There are 12 candidates, all films with (001) faces. The goal is an ionisation energy of 7.043 eV, with a tolerance of 0.100 eV. Calculations use PBEsol in VASP, one crystal at a time.

The mean nearest-neighbour distance of every candidate is known from earlier calculations. It is listed below.

```
candidate       crystal structure                     film  mean nearest-neighbour distance (Å)
PdPtSe4(001)               P2_1/c                   11.8 Å                                 2.39
Ta3N5(001)                      –  10 Å, Ta at the surface                                 1.95
GeO2(001)                P4_12_12                    9.0 Å                                 1.72
MgS(001)                rock salt                   10.4 Å                                 2.55
TaInO4(001)                  P2/c                    7.8 Å                                 1.94
Hf2Sn3O10(001)                  –   8 Å, Hf at the surface                                 1.99
Hf3SnO8(001)                 Immm                   10.2 Å                                 2.01
WPbO4(001)                 I4_1/a                   11.9 Å                                 1.92
KCl(001)                rock salt                    9.3 Å                                 3.11
RbTcO4(001)                I4_1/a                   13.1 Å                                 1.91
Ti3V2O10(001)                   –    7 Å, V at the surface                                 1.83
KSbS2(001)                   C2/c                   11.7 Å                                 2.60
```

The choice is guided by earlier results for films with (001) faces. There, a larger mean nearest-neighbour distance usually means a lower ionisation energy.

The search starts with RbTcO4(001). The result is 7.497 eV. Too high. Hf3SnO8(001), with a larger mean nearest-neighbour distance of 2.01 Å, comes next. It yields 7.005 eV. This crystal meets the target of 7.043 eV. The search stops.